Which of 13 crystals of three elements has a band gap of 6.1 eV, within 0.2 eV? To find out, I calculated the band gap with WC in GPAW for one candidate after another. Before these calculations, the crystal structures were relaxed with PBE. The mean atomic mass of each candidate was already known. I list it below.

\begin{tabular}{lrr}
\hline
candidate & structure & mean atomic mass (u) \\
\hline
Ta3Nb3Pb2 & R32 & 154 \\
BaWO4 & I4\_1/a & 64 \\
KNiF3 & cubic perovskite & 31 \\
Ga2TeS2 & I4/mmm & 66 \\
Pt4Si3Ge & Pm & 117 \\
LiTiS2 & R-3m & 30 \\
Al5Sb4As & I-4 & 70 \\
HfTiO4 & P2/c & 48 \\
CaMgF4 & P4/mmm & 23 \\
BePbS2 & P4/mmm & 70 \\
TiSn3S8 & R-3m & 55 \\
HfNbC2 & Pmmn & 74 \\
AlInO3 & Cc & 38 \\
\hline
\end{tabular}

In my earlier results for crystals of three elements, those with a higher mean atomic mass mostly have a smaller band gap. I used this to guide the choice, but only within crystals of three elements. I calculated AlInO3 first. The result was 2.2 eV. The value lies below the target, so I went on to CaMgF4, whose mean atomic mass is lower (23 u). It gave 6.1 eV. This crystal is the one I was looking for, so the search ends here.